At which biaxial strain in the (001) plane does the in-plane stress of Li4CoCuO4 (P2/m) come to −2.2 GPa, within 0.2 GPa? This question is addressed by MACE-MPA-0 calculations performed with MACE 0.3.16. The settings considered here are limited to -1, -0.5, +0.5 and +1 %.

At +0.5 %, the first run returns 1.0 GPa. The present value is too high. Because more stretching needs more tensile stress, the appropriate next setting is −0.5 %, and this yields −1.1 GPa. A straight line through the last two runs reaches the target at approximately −1.02 %. The nearest available setting, −1 %, gives −2.2 GPa. Agreement with −2.2 GPa is thus achieved within the tolerance, concluding the search after three runs.